For AlGa4P5 (R3m), we search for the shear strain between [11-20] and [1-100] that yields a band gap of 1.18 eV, allowing a deviation of 0.03 eV. Each trial is a calculation with vdW-DF-C09 in SIESTA. The calculations, however, can only be carried out at 0, +2.25, +4.5 and +6.75 %, and at no other settings.

Starting at 0 %, we obtain 1.53 eV. The first run already used a setting at one end of the available range, and its value came out too high. Only settings on one side of it are therefore left to try, so the search moves on to +4.5 %, which gives 1.20 eV. At +4.5 % we obtain 1.20 eV, close enough to 1.18 eV, so the search is complete after two runs.